It is to be determined at which biaxial strain in the (10-10) plane the volume per atom of SiGe13 (R3m) reaches 21.614 Å³, within 0.100 Å³. This is answered by calculations with r2SCAN in the unnamed plane-wave code. The available settings are limited to -3, -1.5, 0, +1.5 and +3 %, and no runs are possible at other values.

A first calculation at 0 % yields 22.608 Å³.

The value obtained so far is too high. Since stretching a crystal usually gives it more volume, the next run is made with -1.5 %, which gives 22.079 Å³.

From a linear estimate based on the last two results, the target is expected near -2.8 %. The closest setting that can be used is -3 %, where 21.572 Å³ is obtained.

The search therefore ends, the target of 21.614 Å³ having been reached within the tolerance after three runs.